Finding the strain along [010] under uniaxial stress at which Mg2Zn3CdO6 (Cm) reaches a target band gap

For Mg2Zn3CdO6 (Cm), we look for the strain along [010] under uniaxial stress that gives a band gap of 1.113 eV within 0.006 eV. Each run is a calculation with PBEsol in Quantum ESPRESSO 7.5. Calculations can be carried out only at the following settings: -3, -1.5, 0, +1.5 and +3 %.

The run at -3 % serves as a starting point and gives 1.081 eV. An extreme setting was tried first. Its result falls short of the target, which leaves settings on one side only. Next: 0 %, with 1.148 eV. According to a straight line through the last two points, the target lies at roughly -1.6 %. At -1.5 %, the nearest available setting, the value is 1.116 eV. This agrees with the target of 1.113 eV within the tolerance, which concludes the search after three runs.

The table below lists all runs described above, in the order in which they were carried out.

```json
[
  {"strain (%)": -3, "band gap (eV)": 1.081},
  {"strain (%)": 0, "band gap (eV)": 1.148},
  {"strain (%)": -1.5, "band gap (eV)": 1.116}
]
```